Selection of a crystal from crystals of two elements by its transverse speed of sound

The question is which of 11 crystals of two elements has a transverse speed of sound of 3.0 km/s, within 0.1 km/s. The transverse speed of sound is calculated with PET-OMat-S in UPET, one candidate at a time.

The mean atomic mass is available for all candidates. The table shows it.

```json
[
  {"candidate": "Si5Pb3", "structure": "Pmm2", "mean atomic mass (u)": 95.25},
  {"candidate": "Hf5Se4", "structure": "I4/m", "mean atomic mass (u)": 134.26},
  {"candidate": "Mg3Sb2", "structure": "P-3m1", "mean atomic mass (u)": 63.29},
  {"candidate": "VAu7", "structure": "Fm-3m", "mean atomic mass (u)": 178.72},
  {"candidate": "ZnTe", "structure": "rock salt", "mean atomic mass (u)": 96.49},
  {"candidate": "CoCu4", "structure": "R-3m", "mean atomic mass (u)": 62.62},
  {"candidate": "ZrW", "structure": "Cmmm", "mean atomic mass (u)": 137.53},
  {"candidate": "InPt", "structure": "CsCl type", "mean atomic mass (u)": 154.95},
  {"candidate": "Ta2Nb", "structure": "P-3m1", "mean atomic mass (u)": 151.60},
  {"candidate": "Pd3Pt5", "structure": "I4/mmm", "mean atomic mass (u)": 161.83},
  {"candidate": "ZrO2", "structure": "I4/m", "mean atomic mass (u)": 41.07}
]
```

Guide for the search: earlier results for crystals of two elements. In these, the transverse speed of sound is mostly lower where the mean atomic mass is higher.

The first candidate is Ta2Nb. Its transverse speed of sound comes out as 1.5 km/s.

The result falls short. The search moves to a lower mean atomic mass. The candidate is CoCu4, at 62.62 u. The result is 2.5 km/s.

The last result is too low. A crystal with a lower mean atomic mass is next. This is ZrO2, with a mean atomic mass of 41.07 u. It gives 3.0 km/s.

The tolerance is met. This crystal is the result of the search.